**The maximum zone-centre phonon frequency without LO shift of Ge (diamond) as a function of pressure**

At which pressure does Ge (diamond) have a maximum zone-centre phonon frequency without LO shift of 339.78 cm⁻¹, within 2.00 cm⁻¹? Calculations with Tersoff in LAMMPS provide the answer. Runs exist for 0, 2, 4 and 8 GPa and for no other settings, so the question has to be answered on this grid.

A first calculation at 0 GPa yields 329.97 cm⁻¹. Since the first run, made at the end of the range, gave a value that was too low, every setting that could raise it lies on the same side. We take 4 GPa next and find 350.61 cm⁻¹. A straight line through the last two runs reaches the target at about 1.9 GPa. The nearest setting available is 2 GPa, which gives 340.74 cm⁻¹. Since this lies within the tolerance, no further runs are needed. In total the search took three runs.